## Searching among crystals of space group Cmmm for a target density

Out of 12 crystals of space group Cmmm, we wanted the one whose density is 4.49 g/cm³, give or take 0.20 g/cm³. Each candidate was calculated in turn with PBE, using GPAW.

The mean atomic mass of every candidate was known beforehand. Here it is:

| candidate | mean atomic mass (u) |
|---|---|
| ZrV | 71.08 |
| Ge3SnSe4 | 81.56 |
| HfNbCo4Si4 | 61.95 |
| ZrSi3O8 | 25.29 |
| Nb3Ag | 96.65 |
| Ge3SnTe4 | 105.88 |
| Al2W | 79.27 |
| YSc2InN4 | 43.71 |
| TiWO4 | 49.28 |
| Ge3SnS4 | 58.10 |
| Hg3SnS4 | 106.09 |
| Co2NiSi6 | 38.34 |

For crystals of space group Cmmm, earlier results suggest a trend: the mean atomic mass and the density tend to rise together, so those with a higher mean atomic mass mostly have a higher density. This guides which one to pick. I started with Ge3SnSe4, which gives 5.68 g/cm³. The result is above the target. I therefore moved to a crystal with a lower mean atomic mass, namely HfNbCo4Si4 (61.95 u), which gives 7.81 g/cm³. The rule of thumb did not hold for HfNbCo4Si4, whose value moved away from the target. The mean atomic mass is only part of the picture, and the search goes on. With the result above the target, we turned to ZrSi3O8, whose mean atomic mass of 25.29 u is lower. It yielded 4.51 g/cm³. That is close enough to 4.49 g/cm³, so the search stops with this crystal.